**The search for a given band gap among crystals that contain indium**

The question considered here is which of 15 crystals that contain indium reaches a band gap of 2.559 eV to within 0.100 eV. Calculations in GPAW with r2SCAN+D3(BJ) address it, candidate by candidate. The crystal structures used in these calculations had previously been relaxed with PBE. The following table lists the known mean atomic mass of each candidate.

```
candidate,structure,mean atomic mass (u)
Ga3InSbAs3,Pmm2,84
AlGaIn2Sb2As2,Pm,90
InHg,R-3m,158
Ga5InAs6,Cm,76
AlIn5N6,P3m1,57
K4LiInF8,C2/m,31
AlInSbAs,Pmm2,85
AlGa3In4N8,Pm,50
ZnIn2Se4,I-4,87
AlInSbAs,R3m,85
GaInBi2,P-4m2,151
AlGaIn2As4,Pm,78
Al2In2As3P,Pmm2,67
AlGaIn2O6,R3,42
GaInBAs3,P3m1,70
```

In selecting candidates, use is made of the observation, based on earlier results for crystals that contain indium, that a higher mean atomic mass is mostly associated with a smaller band gap. For ZnIn2Se4, the first crystal considered, the band gap comes out as 1.381 eV. This value is too low, so a crystal with a lower mean atomic mass is considered next: AlIn5N6, whose mean atomic mass is 57 u. It gives 0.263 eV. With AlIn5N6, the result diverged from the target in spite of the rule of thumb, which suggests that more than the mean atomic mass is involved. To raise the result, a candidate with a lower mean atomic mass is selected, namely K4LiInF8 (31 u). It yields 4.798 eV. Linear estimation from the two latest results indicates a mean atomic mass of about 44 u. Of those remaining, AlGaIn2O6 (42 u) is the nearest, and it gives 2.559 eV. The deviation from the target lies within the tolerance. This crystal is accordingly the one sought, found after four runs.